### Adjustment of pressure to reach a specified elastic constant C11 for PbTiO3 (P4mm)

A target elastic constant C11 of 460 GPa for PbTiO3 (P4mm), within 10 GPa, is approached by varying the pressure, with each run computed using PBEsol in VASP. No settings other than 0, 5, 10 and 20 GPa were available for the calculations.

An initial run at 0 GPa yields 250 GPa. The value from the first run at an extreme setting was found to be too low, which left settings on one side only. 10 GPa was taken next and gave 366 GPa.

From a straight line through the two most recent results, the target is expected at about 18.1 GPa. At 20 GPa, the nearest available setting, 455 GPa is obtained. The target of 460 GPa is thus met within the tolerance, and no further runs were required.

All runs described above are listed in the table below in the order in which they were performed.

| pressure (GPa) | C11 (GPa) |
|---|---|
| 0 | 250 |
| 10 | 366 |
| 20 | 455 |